## On the share of S replaced by Se required for a prescribed lattice parameter a of CdPbS2 (P4/mmm)

The target is a lattice parameter a of 4.07 Å for CdPbS2 (P4/mmm), within 0.01 Å. The corresponding share of S replaced by Se is located by a sequence of LDA calculations in the unnamed code. The available runs are restricted to 0, 25, 50, 75 and 100 %, and no intermediate settings can be computed.

A first calculation at 25 % gives 3.99 Å. The first result lies below the target, but the direction in which to proceed cannot be inferred from one run. At 50 %, the value is 4.05 Å. The change was in the right direction but insufficient, so the next run is made further on, at 100 %. It yields 4.12 Å. A straight line through the last two runs reaches the target at about 64 %. The nearest available setting, 75 %, gives 4.07 Å. Since this is within the tolerance, the search terminates here, having required four runs.

The following table collects all runs described above, in chronological order.

```
share replaced (%)  a (Å)
25                   3.99
50                   4.05
100                  4.12
75                   4.07
```